Determination of the share of In replaced by Al at which ScIn3O6 (R3) attains a target lattice parameter a

We searched for the share of In replaced by Al that brought the lattice parameter a of ScIn3O6 (R3) to 5.11 Å, within 0.03 Å, using PBEsol calculations performed with GPAW 26.7.0. The grid of settings comprised 0, 33.3, 66.7 and 100 % only.

A first calculation was made at 0 % and gave 5.45 Å. A value that was too high came from the first run, which used an extreme setting. The remaining settings all lay on one side, so 66.7 % was taken next, with a result of 5.11 Å. This agreed with the target of 5.11 Å within the tolerance, and no more runs were needed after two runs.